Using PBE in FLEUR, I searched for the strain along [0001] under uniaxial stress at which MgZnCdO3 (P3m1) has a minimum direct gap of 0.55 eV, to within 0.01 eV. The available runs cover 0, +1.5, +3 and +4.5 % and nothing in between.

At +1.5 % the result is 0.51 eV. The result lies below the target. I do not yet know which way to go, so I try +3 %, which gives 0.47 eV. Drawing a straight line through the last two results puts the target at about 0.0 %. At 0 %, the nearest setting I can use, the result is 0.55 eV. This result meets the target within the tolerance, and three runs were enough.